Share of W replaced by Mo and the mean nearest-neighbour distance of WS3 (P4/ncc)

This section asks one question. What share of W replaced by Mo gives WS3 (P4/ncc) a mean nearest-neighbour distance of 2.181 Å, within 0.002 Å? Runs with r2SCAN+D3(BJ) in VASP settle it. Only the settings 0, 25, 50, 75 and 100 % are available for runs.

First, a run at 75 %. It gives 2.154 Å. The result falls short of the target. We need a second point to find the direction. At 25 % we get 2.176 Å. The direction was right, the step too short. A run at 0 % goes further and gives 2.188 Å. The search stops here with no match. The results for 0 % and 25 % enclose the target of 2.181 Å, but neither is close enough. Of the two, 25 % is closer, with 2.176 Å. A linear estimate puts the target at about 15 %.